## Determination of the biaxial strain in the (0001) plane that yields a prescribed band gap in SiSnC2 (P3m1)

A sequence of runs with RPBE+D3 in GPAW 26.7.0 is carried out to identify the biaxial strain in the (0001) plane at which the band gap of SiSnC2 (P3m1) equals 1.657 eV within 0.008 eV. The settings considered here are restricted to -2.25, -1.5, -0.75 and 0 %.

Starting at -0.75 %, the calculation gives 1.608 eV. Since the value is too low and the direction of change is not yet known, a second calculation is carried out at 0 %, yielding 1.656 eV. With this value, the target of 1.657 eV is met within the tolerance, so the search was ended after two runs.